The density of LaIrSi3 (I4mm) as a function of biaxial strain in the (110) plane

At what biaxial strain in the (110) plane does LaIrSi3 (I4mm) attain a density of 7.64 g/cm³, to within 0.01 g/cm³? Calculations with MACE-MPA-0 in MACE are used to answer this. Within this study, a crystal can be evaluated at -2.25, -1.5, -0.75 and 0 % only.

At 0 %, the initial calculation yields 7.53 g/cm³. The result up to this point is too low. Given that stretching a crystal usually lowers its density, the setting −0.75 % is examined next. It gives 7.59 g/cm³. The last two results, joined by a straight line, point to about −1.38 %. Calculation at the nearest available setting, −1.5 %, returns 7.64 g/cm³. This is within the tolerance around the target, and no further runs are needed. The search required three runs in total.